Searching crystals of space group R-3m that contain sulfur for a chosen minimum optical phonon frequency

We search 9 crystals of space group R-3m that contain sulfur for a minimum optical phonon frequency of 78.1 cm⁻¹, within 3.0 cm⁻¹, calculating one candidate at a time with PBEsol in SIESTA 5.4.2. The table lists the volume per atom of every candidate, taken from earlier calculations.

| candidate | volume per atom (Å³) |
|---|---|
| Pb2SeS | 27.550 |
| NaInS2 | 21.093 |
| TlAsS2 | 22.630 |
| ZnPbS2 | 20.480 |
| LiInS2 | 18.593 |
| GaCuS2 | 19.301 |
| TlSbS2 | 25.341 |
| TlBiS2 | 26.398 |
| CsCrS2 | 21.892 |

The choice follows a trend seen in earlier results for crystals of space group R-3m that contain sulfur. Those with a larger volume per atom mostly have a lower minimum optical phonon frequency. The first candidate is Pb2SeS. It gives 59.4 cm⁻¹. The result falls short, so we pick TlBiS2, whose volume per atom is smaller at 26.398 Å³. We obtain 48.5 cm⁻¹. Against the rule of thumb, TlBiS2 leaves us further from the target, which shows the limits of the volume per atom as a guide. Since the value lies below the target, we move to a smaller volume per atom and take TlAsS2, at 22.630 Å³. It yields 52.9 cm⁻¹. Since the value lies below the target, we move to a smaller volume per atom and take ZnPbS2, at 20.480 Å³. It yields 76.1 cm⁻¹. That value matches the target, 78.1 cm⁻¹, and the search ends after four runs.